At which strain along [1-100] under uniaxial stress does the minimum direct gap of WMoSe2S2 (P-6m2) come to 1.483 eV, within 0.010 eV? I tried to answer this with GFN1-xTB calculations in tblite 0.8.0. Only the following settings could be computed: -2, -1, 0, +1 and +2 %.

I started at +1 % and got 1.358 eV.

The value is below the target. With only one point I cannot yet tell the direction, so my second run is at +2 %, giving 1.299 eV.

A straight line through the last two runs reaches the target at about -1.1 %. The nearest setting available is -1 %, and it gives 1.483 eV.

Since this is within the tolerance, there was no need for another run.